### Selecting from single layers a crystal of given effective hole mass

Calculations with FLEUR, using PBEsol, are performed candidate by candidate in order to find which of 10 single layers has an effective hole mass of 1.238 mₑ, within 0.040 mₑ. Before these calculations, the structures were relaxed using PBE. Previous calculations provide the band gap for all of the candidates. These values are given below.

| candidate | band gap (eV) |
|---|---|
| BiSbTe3 | 0.678 |
| ZrHf2TiS8 | 0.642 |
| ZrTiPt2S8 | 0.592 |
| LaSnSbTe4 | 0.676 |
| MgCl2 | 5.911 |
| BN | 4.620 |
| ZrSe2 | 0.443 |
| ZnCl2 | 4.386 |
| PtO2 | 1.667 |
| GaN | 2.170 |

Which candidate to try is decided with reference to single layers, for which earlier work shows that a larger band gap is mostly accompanied by a larger effective hole mass.

1. For BiSbTe3, the first crystal calculated, the effective hole mass is 0.475 mₑ.
2. The next candidate, GaN, has a larger band gap, namely 2.170 eV, since the last result was too low. Its value is 1.213 mₑ.

The result agrees with the target of 1.238 mₑ to within the tolerance, so this crystal is the one required.